## Reaching a set volume per atom in TiSi (Cmmm) by changing the biaxial strain in the (001) plane

For TiSi (Cmmm), which biaxial strain in the (001) plane brings the volume per atom to 15.3 Å³, within 0.1 Å³? We calculate it with PET-OMat-S, using UPET. The available runs are at 0, +1.5, +3 and +4.5 % only.

Starting from 0 %, we obtain 14.6 Å³. We are too low at the moment. We know that stretching a crystal usually gives it more volume. That points to +1.5 %, which gives 14.8 Å³. Fit a straight line to the last two results and the target lands at roughly +5.2 %. At +4.5 %, the nearest setting, we get 15.3 Å³. The result matches 15.3 Å³ within the tolerance, which ends the search after three runs.